Calculations with CHGNet 0.3.0 in the chgnet package are used to locate the pressure at which RuGe (P2_13) has a mean nearest-neighbour distance of 2.4949 Å, within 0.0005 Å. Calculations are available only at 0, 1.5, 3 and 6 GPa.

At 0 GPa, the starting point, the value is 2.5049 Å. So far the value is too high. It is known that pressure usually brings the atoms closer together. The next run accordingly used 1.5 GPa and obtained 2.5003 Å.

A linear estimate from the last two runs places the target near 3.3 GPa. The closest setting that can be used is 3 GPa, and it yields 2.4959 Å. The result approached the target but did not reach it. A further step to 6 GPa gives 2.4947 Å. The result is close enough to 2.4949 Å to lie within the tolerance, so the search stops here.